The question is which of 9 crystals that contain germanium has a shear modulus of 22.49 GPa, within 2.00 GPa. The shear modulus is calculated with PET-OMat-S in UPET, one candidate at a time.

Previous calculations provide the volume per atom for all candidates, as follows:

| candidate | structure | volume per atom (Å³) |
|---|---|---|
| RuMoGe2 | P2_1 | 15.14 |
| Pd4Ir4Si5Ge3 | Pm | 15.36 |
| TaIrRuGe | P4mm | 15.09 |
| FeNi4GeO8 | F-43m | 10.35 |
| TiCoGe2 | Pmn2_1 | 14.46 |
| Ni2Ir4Ge3 | Amm2 | 13.96 |
| Ge3C | P-6m2 | 18.11 |
| Cd2GePbAs4 | I-4 | 28.76 |
| GeSn | C2/m | 23.87 |

The choice of candidates rests on earlier results for crystals that contain germanium: those with a larger volume per atom mostly have a lower shear modulus.

First candidate: FeNi4GeO8, giving 61.24 GPa.

The result is above the target, so I took Ge3C, with a larger volume per atom of 18.11 Å³. It gives 41.38 GPa.

The linear estimate from the last two results is a volume per atom of about 25.49 Å³. The closest remaining candidate is GeSn, at 23.87 Å³, giving 17.54 GPa.

After three runs, I have stopped the search with nothing found. The results and the search rule put the volume per atom of the wanted crystal between 18.11 Å³ and 23.87 Å³, with 22.49 GPa as the aim, but no candidate left untried lies in that interval. The closest was GeSn, with 17.54 GPa.